This search addresses the biaxial strain in the (001) plane at which Zr4As4C (I4/mmm) attains a volume per atom of 26.02 Å³ (tolerance 0.04 Å³), using VASP 6.6.1 at the PBEsol level. The search was confined to the discrete settings 0, +1.5, +3 and +4.5 %.

A value of 26.57 Å³ results from the initial calculation at +4.5 %.

+3 % was tried next, because the value so far was too high and stretching a crystal usually gives it more volume. It gave 26.31 Å³.

The target is estimated at roughly +1.3 % by a straight line through the last two points. The calculation is performed at the nearest available setting, +1.5 %, giving 26.04 Å³.

The target of 26.02 Å³ is thus met within the tolerance, and no further runs were required.